## Searching point defects in crystals that contain aluminium for a wanted maximum gap near the Fermi level

The question here is which of 12 point defects in crystals that contain aluminium reaches a maximum gap near the Fermi level of 0.5 eV, give or take 0.1 eV. We calculated the maximum gap near the Fermi level one candidate at a time, using PBE in Quantum ESPRESSO 7.5.

We start from the distances to the site's neighbours of the candidates, which were calculated before:

| candidate | crystal structure | defect | mean distance to neighbours (Å) |
|---|---|---|---|
| MgAl2O4 | R3m | F-doped, cell of 28 atoms | 2.10 |
| CaAlF5 | C2/c | In-doped, cell of 28 atoms | 2.08 |
| Al4As3P | P-43m | Zn-doped, cell of 32 atoms | 2.45 |
| GaAlN2 | P3m1 | Pb-doped, cell of 36 atoms | 2.26 |
| ScAlGa2N4 | P3m1 | Zn-doped, cell of 32 atoms | 2.07 |
| InAlSb2 | R3m | Sn-doped, cell of 28 atoms | 2.73 |
| AlGaIn2N4 | I-4 | Pb-doped, cell of 32 atoms | 2.28 |
| Al2GaBP4 | Pm | Te-doped, cell of 32 atoms | 2.32 |
| AlP | zinc blende | Zn-doped, cell of 54 atoms | 2.39 |
| Al5GaN6 | P3m1 | 16.7% C | 2.01 |
| Al3InN4 | P3m1 | Cd-doped, cell of 32 atoms | 2.18 |
| ScAlGa2O6 | R3 | Mg-doped, cell of 40 atoms | 2.11 |

Among point defects in crystals that contain aluminium, earlier results show that a smaller maximum gap near the Fermi level is mostly found where the distance to the site's neighbours is larger. This guided our choice. First we calculated Cd-doped Al3InN4: 1.3 eV. Since this is too high, the next candidate should have a larger distance to the site's neighbours. We chose Pb-doped AlGaIn2N4 (2.28 Å) and got 0.5 eV. That does it. Pb-doped AlGaIn2N4 comes out at 0.5 eV, and we reached the target of 0.5 eV in two runs.